### Finding the pressure that gives PaRbF6 (Cmme) the wanted lattice parameter a

The aim was to find the pressure at which PaRbF6 (Cmme) has a lattice parameter a of 7.9574 Å, to within 0.0200 Å, using r2SCAN+D3(BJ) calculations in the unnamed plane-wave code. The available runs are restricted to 0, 2.5, 5 and 7.5 GPa, and intermediate settings were not computed.

The search began at 7.5 GPa, where the value is 7.6079 Å. It is known that pressure usually shortens the lattice parameters. As the value so far is too low, the search turned to 5 GPa, where the result was 7.6884 Å. That step went the right way but not far enough, so we moved further to 2.5 GPa, which gives 7.7920 Å. The last two runs, joined by a straight line, suggest roughly −1.5 GPa, and the nearest setting we could use, 0 GPa, yields 7.9557 Å. That is close enough to the target, 7.9574 Å, and the search stops here after four runs.